Question: at what biaxial strain in the (100) plane does the strain normal to the plane of AlNiCuMo (P4mm) reach 2.11 %, within 0.30 %? I answered this with PET-OMat-S calculations in UPET. Only -2, -1, +1 and +2 % can be run, and nothing in between.

First run, at +1 %: −1.11 %. The last value is too low, and a crystal that is stretched in a plane usually gets thinner across it. The next setting is therefore −1 %, with a result of 1.27 %.

A straight-line estimate through the last two runs gives about −1.7 %. Running the nearest setting, −2 %, yields 2.68 %. The target of 2.11 % falls between the results for −2 % and −1 %, which are adjacent settings, and both miss it by more than the tolerance. Best available: −2 %, giving 2.68 %. A straight line between the two reaches the target near −1.6 %.